## Finding the biaxial strain in the (010) plane that gives W3MoS8 (Imm2) a target density

Question: at which biaxial strain in the (010) plane does the density of W3MoS8 (Imm2) come to 7.30 g/cm³, within 0.02 g/cm³? I answer it with PBE+D3(BJ) calculations in the unnamed plane-wave code. Only -3, -2, -1 and 0 % can be computed, so I stay with those.

At 0 % the result is 7.19 g/cm³. So far the result is too low. I know that stretching a crystal usually lowers its density. That points to -1 %, and there I got 7.31 g/cm³.

That is within the tolerance, so I stop here. An interpolation between runs puts 7.30 g/cm³ at about -0.92 %.